We look for the thickness of a film with (111) faces at which Mg2Si (antifluorite) has a minimum direct gap of 1.465 eV, within 0.006 eV. The runs use PBE in CP2K. The geometries come from an earlier relaxation with PBEsol. Runs can be carried out at 7.3, 11, 14.6 and 18.3 Å and at no other setting.

The first run, at 7.3 Å, gives 1.575 eV.

The first run lies at a limit of the range, and its result is too high. Only one direction is left. The run at 14.6 Å gives 1.539 eV.

Not yet far enough. Continuing to 18.3 Å yields 1.463 eV.

This meets the target 1.465 eV within the tolerance. The search ends, having taken three runs.

The table below collects every run described so far, in the sequence in which they were performed.

```json
[
  {"thickness (Å)": 7.3, "minimum direct gap (eV)": 1.575},
  {"thickness (Å)": 14.6, "minimum direct gap (eV)": 1.539},
  {"thickness (Å)": 18.3, "minimum direct gap (eV)": 1.463}
]
```